This entry tracks a search for the strain along a shortest lattice vector under uniaxial stress that brings the minimum direct gap of W2MoS6 (single layer) to 1.809 eV, within 0.010 eV, using PBE+rVV10L calculations in VASP. The geometries used here come from an earlier relaxation with PBEsol, not with the method that produced the tabulated values. Bear in mind that we can only look at 0, +1.2, +2.4 and +4.8 %, since those are the settings for which runs can be done here.

At +4.8 %, the starting point, the result is 1.616 eV. The first run sat at one end of the available settings and its value came out too low. That leaves only the settings on one side, so the next run uses +1.2 %, which gives 1.806 eV. That is close enough to the target of 1.809 eV, and the search ends.